**Search for a given Fermi velocity among crystals of space group P3m1**

To find which of 9 crystals of space group P3m1 came to a Fermi velocity of 2.9 ×10⁵ m/s, within 0.3 ×10⁵ m/s, candidates were calculated singly in the unnamed plane-wave code with r2SCAN.

The candidates are listed below with their known mean atomic mass.

\begin{tabular}{lr}
\hline
candidate & mean atomic mass (u) \\
\hline
CdCuO2 & 52 \\
InCuAuSn & 124 \\
NiCuRu2 & 81 \\
TiNbSi & 56 \\
InAgAu2 & 154 \\
RuMoSiC & 59 \\
AuPdSiSb & 113 \\
HfTiAsC & 78 \\
GaCu & 67 \\
\hline
\end{tabular}

In earlier results for crystals of space group P3m1, those with a higher mean atomic mass tended to have a higher Fermi velocity. Candidates were chosen with this in mind.

The search began with InAgAu2, which gave 10.7 ×10⁵ m/s.

A candidate with a lower mean atomic mass was needed because the result was too high. NiCuRu2, with 81 u, gave 3.3 ×10⁵ m/s.

Taking a linear estimate through the two latest results, the target corresponded to a mean atomic mass of about 77 u. HfTiAsC came nearest with 78 u and gave 2.8 ×10⁵ m/s.

The crystal therefore met the requirement, and the search stopped here.